# A wanted minimum direct gap for AlB3N4 (P-43m), reached by changing the strain along [111] under uniaxial stress

Goal: the strain along [111] under uniaxial stress at which the minimum direct gap of AlB3N4 (P-43m) reaches 3.24 eV, within 0.01 eV. Calculations use PBEsol+D3(BJ) in GPAW. Calculations can be done for 0, +1.5, +3 and +4.5 % and for no other settings.

Starting point: 0 %. Result: 3.43 eV.

Run one was at an extreme setting. The value was above the target. Only one direction is left to search. +1.5 % was tried next. Result: 3.36 eV.

A straight line through the last two runs reaches the target at about +4.1 %. The nearest available setting is +4.5 %. It gives 3.23 eV.

+4.5 % gives 3.23 eV, which meets the target. Three runs were needed.